Which biaxial strain in the (0001) plane gives Ga4SeS3 (P3m1) a minimum direct gap of 1.32 eV, within 0.03 eV? Runs with PBE+D3(BJ) in VASP are carried out until this is settled. Only the settings -1.6, -0.8, 0, +0.8 and +1.6 % can be used in the calculations.

The run at 0 % serves as a starting point and gives 1.39 eV. The result exceeds the target. With only one run, the direction is not yet known, so -1.6 % is tried next, giving 1.79 eV. The value moved away from the target. The search therefore turns to +0.8 %, on the other side, which gives 1.22 eV. Since 0 % and +0.8 % are neighbouring settings whose results bracket the target of 1.32 eV, and neither result is within the tolerance, no available setting satisfies the condition. The nearest result is 1.39 eV, obtained with 0 %. By linear interpolation the target corresponds to about +0.33 %.